# How a crystal with a target formation energy is picked out from crystals of space group C2/m

The question is which of 15 crystals of space group C2/m has a formation energy of −1.2391 eV/atom, within 0.0700 eV/atom. It is answered by calculating the formation energy of the candidates one by one, with PET-MAD-S 1.6+D3(BJ) in UPET.

The table below gives the mean nearest-neighbour distance for each candidate, as obtained in earlier calculations.

```
candidate,mean nearest-neighbour distance (Å)
Li2InBiS4,2.632
Sc4InN5,2.217
Bi4Sb2Te9,3.048
Li2LaBiS4,2.683
SbBr3,2.815
Sr2InSbN4,2.309
Sc4GaN5,2.190
Bi2Sb2Te5Se,3.017
K4AgAuP2,2.855
AuBiCl4,2.709
RbK5F6,2.627
Mo2SeS3,2.423
ScGaN2,2.128
ZrHfSn2S8,2.553
Bi2Sb4Te3Se6,2.865
```

Among crystals of space group C2/m, a larger mean nearest-neighbour distance has mostly been found together with a higher formation energy in earlier results. The search is guided by this rule.

The first candidate is AuBiCl4, for which a formation energy of −0.7574 eV/atom is obtained.

A smaller mean nearest-neighbour distance should bring the value down, so ZrHfSn2S8 is chosen, with 2.553 Å. Its result is −1.2131 eV/atom.

The target, −1.2391 eV/atom, is met within the tolerance, so the search ends with this crystal after two runs.